The exciton binding energy we want: a search through crystals that contain niobium

You want to know which of 15 crystals that contain niobium comes to an exciton binding energy of 0.783 eV, give or take 0.030 eV. I work through them one at a time with HSE06+BSE in VASP. These values use structures that I first relax with r2SCAN.

We already have the refractive index at 589 nm with excitons for every candidate from earlier calculations. They are:

```
candidate   structure  refractive index at 589 nm, with excitons
LiNbO3            R-3                                       2.21
YScNb2O8          I-4                                       2.29
BaSrNbAlO6      F-43m                                       2.23
Sr2NbGaO6       Fm-3m                                       2.22
AgNbO3            R-3                                       2.36
KNbO3             R3m                                       2.33
KNbO3             R-3                                       2.07
Ba2Nb2O7         C2/m                                       1.89
NaNbO3            R3c                                       2.30
YNbO4          I4_1/a                                       2.20
NbAlO4           P2/c                                       2.30
Ba2NbAlO6       Fm-3m                                       2.26
ScNbO4           P2/c                                       2.35
NaNbO3            R-3                                       2.12
Sr2ScNbO6       Fm-3m                                       2.28
```

For crystals that contain niobium, earlier results show the exciton binding energy mostly falling as the refractive index at 589 nm with excitons rises. I use this to pick the next candidate. The first candidate is YNbO4, with an exciton binding energy of 0.952 eV. Since the result lies above the target, I pick Ba2NbAlO6, whose refractive index at 589 nm with excitons is higher at 2.26. It gives 0.785 eV. This meets the target 0.783 eV within the tolerance, and the search ends with this crystal.